**A prescribed mean nearest-neighbour distance for ZrHfN2 (C2/m) and the biaxial strain in the (010) plane required to reach it**

The biaxial strain in the (010) plane at which the mean nearest-neighbour distance of ZrHfN2 (C2/m) attains 2.253 Å, to within 0.001 Å, is to be determined. For this purpose, calculations are carried out with PBEsol using VASP 6.6.1. The settings open to calculation are restricted to 0, +0.8, +1.6 and +2.4 %.

A value of 2.244 Å results from the first run, at 0 %. The value obtained so far is too low. Since stretching a crystal usually moves its atoms apart, the next run is made at +0.8 %, which gives 2.249 Å. A straight line through the last two runs reaches the target at about +1.44 %. The nearest available setting is +1.6 %, which gives 2.253 Å. With 2.253 Å at +1.6 %, the target is met, and no further runs are needed.